We look for the share of S replaced by Te that gives CuInS2 (I-42d) a density of 5.09 g/cm³, within 0.09 g/cm³, using PBEsol calculations in Quantum ESPRESSO 7.5. The available runs cover 0, 25, 50, 75 and 100 % and nothing in between.

A first run at 0 % returns 4.87 g/cm³.

The search began at one boundary of the settings, where the value proved too low. Moving to the only side left, it tries 25 % and finds 5.32 g/cm³. The search ends without a match. The target, 5.09 g/cm³, falls between the results for 0 % and 25 %, two adjacent settings, yet both miss it by more than the tolerance. The nearest result is 4.87 g/cm³, from 0 %. Drawing a straight line between the two results puts the target at roughly 12 %.